## Finding the pressure that gives SnPbPF (Amm2) a desired Fermi velocity

The aim here is to find the pressure at which SnPbPF (Amm2) has a Fermi velocity of 5.496 ×10⁵ m/s to within 0.030 ×10⁵ m/s. We address this with PW91 in GPAW. We used structures that had previously been relaxed with PBEsol. Runs are available at 0, 1, 2 and 4 GPa and at no other settings.

At 0 GPa, the starting point, the result is 5.252 ×10⁵ m/s.

Because the first run was already at a limit of the range and came out too low, the remaining choices all fall on one side. 1 GPa was next in line and produced 5.479 ×10⁵ m/s.

This is within the tolerance of the target value, so the search ends here after two runs.